## A search of crystals that contain gallium for a specified effective electron mass

The task was to identify which of 12 crystals that contain gallium has an effective electron mass of 0.22 mₑ within 0.02 mₑ. The effective electron mass was computed successively for individual candidates with r2SCAN in the unnamed plane-wave code.

The band gap of each candidate, known from earlier calculations, is listed in the following table.

| candidate | band gap (eV) |
|---|---|
| AlGaAg2Se4 (I-4) | 1.30 |
| CaAlGaSe4 (I-4) | 3.05 |
| LiGaSnS4 (I-4) | 2.75 |
| Al2Ga2InN5 (Imm2) | 1.92 |
| Ga3In2As5 (C2) | 0.53 |
| Li2AlGaO4 (C2/m) | 5.71 |
| AlGa2In3As6 (P31m) | 0.45 |
| LuAlGa2O6 (R3) | 4.26 |
| Ga6Sb4AsP (Cm) | 0.44 |
| Ga7As6P (R3) | 1.15 |
| La3Lu3Ga2O10 (Fmm2) | 0.95 |
| AlGa3Sb3P (R3m) | 0.36 |

Among crystals that contain gallium, a larger band gap has mostly been found together with a larger effective electron mass in earlier results, and the selection of candidates was guided accordingly. We began with AlGaAg2Se4, for which the effective electron mass is 0.13 mₑ. The value lies below the target. The next candidate, Al2Ga2InN5, has a larger band gap of 1.92 eV and gives 0.22 mₑ. This crystal thus satisfies the target of 0.22 mₑ within the tolerance and is the one sought.